The aim is to find the biaxial strain in the (001) plane at which Mg2Pb3SeS4 (Imm2) has a density of 5.85 g/cm³, to within 0.01 g/cm³. I use PET-MAD-S 1.6 in UPET. Runs are available at 0, +1, +2 and +3 % and at no other settings.

At 0 %, the result is 6.08 g/cm³. My current result is too high, and stretching a crystal usually lowers its density. I therefore chose +1 % and obtained 6.00 g/cm³. A linear estimate from the two latest runs gives about +2.9 %. The closest setting I can use is +3 %. It gives 5.85 g/cm³. That is within the tolerance, so the search ends here.

All runs from this brief appear below in the order in which they were made.

```
strain (%)  density (g/cm³)
0                      6.08
1                      6.00
3                      5.85
```